The question to be answered is which of 12 films with (100) faces has an ionisation energy of 5.65 eV, within 0.10 eV. The ionisation energy is calculated for one candidate at a time with r2SCAN+D3(BJ) in VASP 6.6.1. The calculations were performed on structures previously relaxed with PBE. The table below lists the band gap of the candidates, taken from earlier calculations.

```
candidate       crystal structure    film  band gap (eV)
MgH2(100)                  rutile  13.5 Å           3.95
Al3AsP2(100)                I-4m2   5.9 Å           0.62
SnSiO4(100)                   I-4   5.3 Å           3.02
CdHg4Se5(100)               I-4m2   4.4 Å           1.45
CuSbS2(100)                  Pnma   9.2 Å           0.44
SiO2(100)                  rutile   6.4 Å           5.28
In2AsP(100)                Pmn2_1   8.6 Å           1.31
BaCdSbF(100)               P4/nmm   9.3 Å           1.08
Al2GaAs2N(100)               Imm2   7.6 Å           1.71
In2SeS2(100)                   C2   9.9 Å           1.26
CdSO4(100)                 Pmn2_1  13.2 Å           3.39
In3SbP2(100)                I-4m2   6.6 Å           0.44
```

Earlier results for films with (100) faces show that those with a larger band gap mostly have a higher ionisation energy. This is used to guide the choice of the next candidate. For SnSiO4(100), taken first, the ionisation energy comes out as 8.09 eV. The value lies above the target. A candidate with a smaller band gap is therefore needed, and Al3AsP2(100), with 0.62 eV, is calculated, giving 5.72 eV. The search is concluded here, as this crystal gives the required value.